Which of 13 crystals of the WC type has a density of 3.2 g/cm³, within 0.3 g/cm³? The density is calculated for one candidate at a time, with PBE in the unnamed code. Each candidate's mean atomic mass is available beforehand and is shown in the table.

```
candidate	mean atomic mass (u)
CaO	28.04
KNb	66.00
GaN	41.87
RbTi	66.67
NbH	46.96
BaHf	157.91
HfC	95.25
CaB	25.44
TiAl	37.42
CuMo	79.75
AlSn	72.85
MgW	104.07
BeTe	68.31
```

Since earlier results for crystals of the WC type show that a higher mean atomic mass mostly comes with a higher density, the candidates are chosen with this in mind.

1. The search opens with HfC. Its density is 12.0 g/cm³.
2. The result exceeds the target. The next candidate therefore has a lower mean atomic mass: CaB (25.44 u), which gives 2.0 g/cm³.
3. A linear estimate from the last two results suggests a mean atomic mass of about 33.82 u. The closest remaining candidate is TiAl, at 37.42 u, which yields 3.7 g/cm³.
4. A straight line through the last two results puts the target at a mean atomic mass of about 33.90 u. Of the remaining candidates, CaO comes nearest (28.04 u), and it gives 3.3 g/cm³.

With this value the target of 3.2 g/cm³ is met within the tolerance, and this crystal is taken as the one sought.